For AlGa6P7 (R3m), we look for the strain along [11-20] under uniaxial stress that brings the volume per atom to 20.28 Å³, within 0.02 Å³. Each setting is calculated with PET-OMat-S+D3(BJ), using UPET. The available settings are 0, +1, +2 and +3 %. Runs at other values are not possible.

The first run, at 0 %, gives 20.18 Å³.
Current value: too low. Because stretching a crystal usually gives it more volume, the search moves toward +1 %. Result: 20.29 Å³.
Since this lies within the tolerance, the setting is accepted and the search ends.
If the runs are interpolated, the value 20.28 Å³ is reached at roughly +0.91 %.